It is to be found which of 12 crystals that contain gallium reaches a minimum direct gap of 1.48 eV to within 0.07 eV. For this, PBE calculations in CP2K 2026.2 are run on one candidate at a time.

For each candidate, the mean nearest-neighbour distance has been determined in earlier calculations. These values are collected in the table below.

```
candidate,structure,mean nearest-neighbour distance (Å)
Ga3AsP2,I-4m2,2.41
AlGaCu2Te4,I-4,2.63
ScGaN2,C2/m,2.16
Ga4SbAs2P,I-42m,2.47
Al3Ga2As3P2,Cm,2.42
AlGa2InO6,P-3m1,1.99
Y3GaO6,R3,2.12
Al2GaSbAs2,I-4m2,2.54
GaInB2N4,P-42m,1.76
Zn3GaInO6,R3m,2.01
Y2AlGa2N5,I-4m2,2.05
Al3GaS6,R3,2.39
```

For crystals that contain gallium, it is known from earlier results that a larger mean nearest-neighbour distance mostly goes with a smaller minimum direct gap. Candidates are chosen with this in mind.

A first calculation was made for AlGa2InO6, giving 1.90 eV. That is too high, so the next candidate should have a larger mean nearest-neighbour distance: Y3GaO6, with a mean nearest-neighbour distance of 2.12 Å. It gives 4.11 eV. Contrary to the rule of thumb, Y3GaO6 gave a value further from the target, which shows that the mean nearest-neighbour distance does not decide the matter alone. The search was then continued. Since the result was too high, AlGaCu2Te4 was chosen next for its larger mean nearest-neighbour distance of 2.63 Å. A value of 0.35 eV was obtained. A linear estimate from the last two results places the target near a mean nearest-neighbour distance of 2.48 Å. The closest remaining candidate is Ga4SbAs2P, at 2.47 Å, for which 0.16 eV was obtained. With Ga4SbAs2P, the result moved in the wrong direction, contrary to the rule of thumb. The mean nearest-neighbour distance alone is evidently not decisive, and the search was carried on. Since the result was too low, ScGaN2 was chosen next for its smaller mean nearest-neighbour distance of 2.16 Å. A value of 1.45 eV was obtained. Since this crystal meets the target, it is taken as the result of the search, which required five runs.